**Finding the share of Te replaced by Se that gives ZnCd3Te4 (P-43m) a chosen lattice parameter a**

Here we search for the share of Te replaced by Se that brings the lattice parameter a of ZnCd3Te4 (P-43m) to 6.1053 Å, to within 0.0200 Å. Each trial is a calculation with Stillinger-Weber in LAMMPS. Only 0, 25, 50, 75 and 100 % are available as settings for the runs, and any answer must be chosen from among them.

We begin with a first run at 0 %, which gives 6.3837 Å.

Since the first run sat at the edge of the available settings and its value was too high, all remaining candidates lie on one side. Of these, 25 % comes next, and it gives 6.2745 Å.

A linear estimate from the last two runs points to roughly 64 %. The nearest setting we can use is 75 %, which gives 6.0639 Å.

One of the runs at 25 % and 75 % is above the target and the other below, so we choose 50 % in between. The result is 6.1681 Å.

Since 50 % and 75 % are neighbours and the target 6.1053 Å lies between their results, there is nothing left to try, and neither result is close enough. The best we can offer is 75 %, with 6.0639 Å. A straight line through the two results reaches the target at roughly 65 %.

Before moving on, let us collect the runs we have just described in one table, keeping the order in which they were done.

```
share replaced (%),a (Å)
0,6.3837
25,6.2745
75,6.0639
50,6.1681
```